The mean nearest-neighbour distance of NaAgCl2 (P-3m1) depends on the biaxial strain in the (0001) plane. Runs with LDA in CP2K are used to find where it comes to 2.7117 Å, within 0.0005 Å. Runs can only be done at -2.25, -1.5, -0.75 and 0 %. Nothing in between is available.

The first run, at 0 %, gives 2.7151 Å. The value so far is too high. Since stretching a crystal usually moves its atoms apart, the next run moves to −1.5 %, which gives 2.7083 Å. The linear estimate from the last two runs puts the target near −0.75 %. We run at −0.75 %, the closest setting, and obtain 2.7117 Å. The target of 2.7117 Å is met within the tolerance, and the search finishes after three runs.